## Finding the strain along [0001] under uniaxial stress that gives Si5SnC6 (R3) a chosen mean nearest-neighbour distance

For Si5SnC6 (R3), which strain along [0001] under uniaxial stress gives a mean nearest-neighbour distance of 1.892 Å, within 0.001 Å? We answer this with calculations in VASP 6.6.1, using r2SCAN. Only the settings -3, -2, -1 and 0 % are available for calculation.

The first run, at 0 %, gives 1.904 Å. So far the result is too high. Given that stretching a crystal usually moves its atoms apart, the setting on the side indicated is −1 %, and it yields 1.900 Å. A linear estimate from the last two runs puts the target at roughly −3.0 %. We therefore run at −3 %, the closest available setting, and obtain 1.885 Å. The last two points, joined by a straight line, reach the target at about −2.1 %. The closest available setting, −2 %, gives 1.892 Å. The value lies inside the tolerance, so the search finishes with four runs.